Matching a required band gap within crystals that contain aluminium

This memo records a search among 11 crystals that contain aluminium for a band gap of 4.5 eV within 0.1 eV, calculating one candidate at a time with PBEsol in ABINIT.

For each candidate, formation energy is already available from earlier calculations:

```
candidate,structure,formation energy (eV/atom)
AlCuNF,P3m1,-1.312
TaNbAl6,P4/mmm,-0.378
Al6WO12,R-3,-2.809
Mg2Al3GaO8,R-3m,-2.843
AlGaAsP,P3m1,-0.428
Al4GaSb5,Cm,-0.119
ScAl3Ga2N6,Cm,-1.243
Nb2AlC,P6_3/mmc,-0.591
TiAlNi2,Heusler,-0.643
Al2CdS4,I-4,-0.976
LaAl2Ag,P4/nmm,-0.224
```

Within crystals that contain aluminium, earlier results link a higher formation energy to a smaller band gap in most cases. The selection relies on this.

Candidate 1: Al2CdS4. Result: 2.8 eV. Since the value falls short of the target, AlCuNF is chosen next for its lower formation energy of −1.312 eV/atom. Result: 0.8 eV. Contrary to expectation, the result for AlCuNF moved away from the target. This shows that the formation energy does not account for everything. The search continues from here. To raise the value, a crystal with a lower formation energy is taken: Mg2Al3GaO8, at −2.843 eV/atom. Its result is 4.4 eV. The target of 4.5 eV is met by this crystal, and the search stops here.